Goal for BN (wurtzite): find the pressure that gives a volume per atom of 5.747 Å³, to within 0.007 Å³. Runs are done in MACE at the MACE-MPA-0 level. The available settings are 0, 2.5, 5, 7.5 and 10 GPa, and no others can be run.

First run at 0 GPa: 5.852 Å³. Current value too high. As pressure lowers the volume per atom, 5 GPa is the setting to try now. It gives 5.782 Å³. A straight line through the last two runs reaches the target at about 7.5 GPa. The nearest available setting is 7.5 GPa, which gives 5.750 Å³. That is within the tolerance of the target, so the search stops here.